## Biaxial strain in the (001) plane required for a given density of NiPtGe2 (Pmc2_1)

The aim is to find the biaxial strain in the (001) plane at which NiPtGe2 (Pmc2_1) has a density of 10.99 g/cm³, within 0.01 g/cm³. The density is calculated with PBE in GPAW 26.7.0. The available settings are restricted to -2.4, -1.6, -0.8 and 0 %.

A first calculation at -2.4 % gives 11.06 g/cm³. The current value is too high. Since stretching a crystal usually lowers its density, the next run moves to -0.8 %, which gives 10.93 g/cm³. A straight line through the two latest results gives about -1.54 %. The nearest setting that can be used is -1.6 %. It gives 11.00 g/cm³. With this result inside the tolerance of the target, the search is complete.